# NaLiSn4As4 (P2/m): the biaxial strain in the (001) plane that gives a chosen strain normal to the plane

This section asks which biaxial strain in the (001) plane gives NaLiSn4As4 (P2/m) a strain normal to the plane of -0.69 %, within 0.10 %, and answers it with PET-OMAD-S calculations in UPET 0.3.1. Calculations can be done at -1.6, -0.8, +0.8 and +1.6 % and at no other setting.

The search begins at +1.6 %, with a result of -1.30 %. It is known that a crystal that is stretched in a plane usually gets thinner across it. With the current value too low, the search continues at -0.8 %, which yields 0.52 %.

A straight line through the last two runs reaches the target at about +0.80 %. The nearest setting available is +0.8 %, which gives -0.68 %. With this value the target of -0.69 % is met, and no further run is needed.